# Finding the strain along [001] under uniaxial stress that gives Al5AsP4 (I-4) a target uniaxial stress

Goal: a uniaxial stress of 1.0 GPa (tolerance 0.2 GPa) for Al5AsP4 (I-4), by adjusting the strain along [001] under uniaxial stress. Method: PBE+D3(BJ) in VASP. I can only run calculations at the following settings: -2.4, -1.2, +1.2 and +2.4 %.

I began with a run at -2.4 %, which gave -1.8 GPa.

The value so far is too low. Since more stretching needs more tensile stress, I moved to +1.2 %, which gave 1.0 GPa. The result lies within the tolerance of the target, so no further runs are needed.